Target: a density of 4.27 g/cm³ for TaVO5 (I4mm), within 0.01 g/cm³. The pressure is varied, and each run is calculated with PET-OMat-S+D3(BJ) in UPET. The available settings are limited to 0, 2, 4 and 6 GPa.

The run at 6 GPa comes first and gives 4.45 g/cm³. The current value is too high, and pressure raises the density. The search therefore moves to 2 GPa, which yields 4.31 g/cm³.

A straight line through the last two runs reaches the target at about 0.9 GPa. The nearest available setting, 0 GPa, gives 4.25 g/cm³. None of the available settings meets the target. The results for 0 GPa and 2 GPa, which are neighbours, enclose 4.27 g/cm³ but both lie outside the tolerance. Of the two, 0 GPa is closer, with 4.25 g/cm³. Linear interpolation gives an estimate of about 0.7 GPa.